Which of 10 crystals of two elements has a density of 7.898 g/cm³, within 0.200 g/cm³? I calculate the density with PET-OMat-S+D3(BJ) in UPET 0.3.1, one candidate at a time. I already have the mean atomic mass for every candidate, as listed here.

| candidate | structure | mean atomic mass (u) |
|---|---|---|
| RhSb3 | Im-3 | 117 |
| ZnSe | R3m | 72 |
| GeO2 | P4_12_12 | 35 |
| In2Se3 | Cmc2_1 | 93 |
| Ga3Fe | P4_2/mnm | 66 |
| AlCl3 | C2/m | 33 |
| SnCl4 | C2/c | 52 |
| HgI2 | P4_2/nmc | 151 |
| WS2 | R3m | 83 |
| GeP | C2/m | 52 |

My choice was guided by earlier results for crystals of two elements. In these, a higher mean atomic mass mostly comes with a higher density.

I start with ZnSe, whose density comes out at 5.284 g/cm³.

Too low, so next comes RhSb3 with a higher mean atomic mass of 117 u, giving 7.828 g/cm³.

With this result, the search is complete. This is the crystal I was after.